## Crystals that contain nitrogen screened by band gap

Aim: to find which of 12 crystals that contain nitrogen has a band gap of 3.2 eV, within 0.1 eV. The band gap is calculated with PBE0@PBE in GPAW, one candidate at a time. Before these calculations, all structures were relaxed with r2SCAN.

For each candidate the mean atomic mass is known in advance. The table gives these values.

```
candidate,structure,mean atomic mass (u)
Li4HN,I4_1/a,7.1
Ca4HfN4,P-1,43.9
AlIn2N3,I-4m2,49.8
Y2AlBN4,Cm,34.0
SrCN2,R-3m,31.9
HfNbNO3,P2_1,55.6
GaAlN2,Cm,31.2
HfSi2N4,Imma,41.5
Sn3N4,I-43d,58.9
As3N5,Imm2,36.9
AlIn5N6,P31m,57.1
SnH5CI3N2,Amm2,45.4
```

Among crystals that contain nitrogen, earlier calculations indicate that a higher mean atomic mass usually goes with a smaller band gap, and the search is guided accordingly.

The calculation of AlIn2N3, as first candidate, yields 2.1 eV. Below target. Next: As3N5, lower mean atomic mass (36.9 u). Result: 3.2 eV. The crystal sought has thus been found, and the search is complete.